Which of the 13 crystals that contain zirconium has a minimum direct gap of 4.644 eV, give or take 0.100 eV? I checked one candidate at a time with r2SCAN calculations in GPAW 26.7.0.

The table below collects the mean nearest-neighbour distance of the candidates from earlier calculations.

| candidate | structure | mean nearest-neighbour distance (Å) |
|---|---|---|
| SrCaZr2O6 | Imm2 | 2.15 |
| ZrHfSeO3 | Pmm2 | 2.12 |
| ZrTiPb2O6 | Fm-3m | 2.15 |
| Cs2ZrZn3F12 | R-3m | 2.11 |
| ZrTi3O8 | C222 | 1.95 |
| ZrPtSi | half-Heusler | 2.64 |
| ZrCoP | half-Heusler | 2.46 |
| BaSrZr2O6 | Cmmm | 2.23 |
| ZrO2 | I4_1/amd | 2.07 |
| ZrSeO | half-Heusler | 2.58 |
| ZrZnCu2Se3S | P1 | 2.37 |
| BaSrZr2O6 | Imm2 | 2.20 |
| ZrHfPb2O6 | P4/mmm | 2.24 |

Among crystals that contain zirconium, a larger mean nearest-neighbour distance has mostly gone with a smaller minimum direct gap in earlier results. That steered which candidate I picked next.

The first candidate was Cs2ZrZn3F12, and its minimum direct gap came out as 4.403 eV.

To bring the value up, I chose ZrO2, with a smaller mean nearest-neighbour distance of 2.07 Å, and it gave 4.708 eV.

Since this is within the tolerance, this crystal is the answer, found after two runs.